Goal: among 9 crystals of space group I-42m, find one whose maximum atomic spin moment is 0.694 μB within 0.100 μB. Method: PBE calculations in GPAW, one candidate after another.

The following table gives the volume per atom of the candidates, taken from earlier calculations.

| candidate | volume per atom (Å³) |
|---|---|
| NaMn2InSe4 | 27.7 |
| FeCu2SnS4 | 20.2 |
| LiMn2InTe4 | 32.1 |
| Ga2NiSe4 | 24.4 |
| NaMn2InS4 | 23.8 |
| MnAu4O4 | 16.4 |
| MnGa2Se4 | 25.5 |
| Mn2InAgTe4 | 32.4 |
| NaMn2InTe4 | 34.4 |

Earlier results for crystals of space group I-42m show that those with a larger volume per atom mostly have a larger maximum atomic spin moment. This rule guides the choice of the next candidate.

Starting with LiMn2InTe4, we obtain 4.008 μB.

To lower the result, we choose a smaller volume per atom. The candidate MnAu4O4 (16.4 Å³) gives 0.628 μB.

The value is within the tolerance. This crystal is therefore the one sought, and the search ends after two runs.